The search is among 16 crystals that contain aluminium. The target is a band gap of 4.2 eV, within 0.1 eV. Calculations are made singly, with r2SCAN in GPAW 26.7.0. Relaxation of the structures was done beforehand, with PBEsol.

The table below gives the known mean atomic mass of every candidate.

```
candidate,structure,mean atomic mass (u)
AlB2PN2,I-4m2,18
AlIn3Au2,Cmmm,128
YAlO3,P3m1,33
AlGaIn2Sb2As2,Pmm2,90
YAl2InO6,R32,35
Al2InAs3,I-4m2,66
AlGa2As2P,Imm2,58
AlGa5As4P2,P1,61
Al2Ga4AsP5,Pmm2,47
Al2InP3,I-4m2,44
InAlN2,P-4m2,42
TiAl8Cu3,C222,38
TiAlRu2,P4/mmm,69
AlB3N4,P-43m,14
AlInBiAs,Pmm2,106
AlGa7SbAs5P2,Pm,67
```

Among crystals that contain aluminium, a higher mean atomic mass has mostly been found together with a smaller band gap. The choice of candidates is guided by this. First, AlIn3Au2 is calculated. The result is 0.0 eV. Too low a value is found. Next comes YAlO3, whose mean atomic mass is lower, at 33 u. The result is 3.7 eV. The target is placed at a mean atomic mass of about 20 u by a straight line. The nearest candidate left is AlB2PN2, with 18 u. It gives 1.3 eV. The result for AlB2PN2 does not follow the rule of thumb. It is further from the target. More than the mean atomic mass must matter. The search continues. As the result is too low, AlB3N4 is chosen next, its mean atomic mass of 14 u being lower. It produces 4.2 eV. This is the crystal that was looked for, and the search ends.